Target: a minimum optical phonon frequency of 107.73 cm⁻¹ for LiH2N (I-4), within 2.00 cm⁻¹, reached by adjusting the biaxial strain in the (110) plane. Method: r2SCAN, in the unnamed code. Calculations are available only at the following settings: -4.5, -3, -1.5 and 0 %.

We begin at 0 %, which yields 119.87 cm⁻¹. The value obtained at the extreme setting used first is too high. This leaves only the settings on one side to be examined, beginning with -1.5 %, for which the calculation gives 108.47 cm⁻¹. The result lies close enough to the target of 107.73 cm⁻¹, and the search stops after two runs.